**Selection by band gap within a set of crystals that contain arsenic**

Among 11 crystals that contain arsenic, the crystal with a band gap of 1.090 eV, within 0.070 eV, was searched for by calculating candidates individually with HSEsol in VASP 6.6.1. The geometries were taken from earlier relaxations performed with PBEsol.

Below, the candidates are listed together with their previously known mean atomic mass.

| candidate | mean atomic mass (u) |
|---|---|
| InAs (rock salt) | 94.87 |
| CaCdAsCl (P-6m2) | 65.72 |
| GaIn3As4 (P-4m2) | 89.23 |
| ZnGeAsP (P3m1) | 60.98 |
| Cd4AsPCl2 (Pm) | 78.30 |
| Al2SbAs (P3m1) | 62.66 |
| RuAs2 (Pnnm) | 83.64 |
| CaMg2As2 (P-3m1) | 47.71 |
| Al3As2N (I-4m2) | 40.80 |
| TlAs (zinc blende) | 139.65 |
| Al6InAs2P5 (Imm2) | 41.53 |

Among crystals that contain arsenic, earlier results show that a higher mean atomic mass generally goes with a smaller band gap. This trend guided the choice of candidates.

1. The first candidate, CaMg2As2, gave a band gap of 1.817 eV.
2. Since the value was too high, Cd4AsPCl2 was calculated next, its mean atomic mass of 78.30 u being higher. The result was 1.520 eV.
3. With the result above the target, the search moved to InAs, whose mean atomic mass is higher at 94.87 u, and obtained 0.000 eV.
4. A linear estimate based on the two latest results puts the target near a mean atomic mass of 82.99 u. The nearest remaining candidate is RuAs2, with 83.64 u, which yielded 1.072 eV.

As the value lies within the tolerance, this is the crystal sought, found after four runs.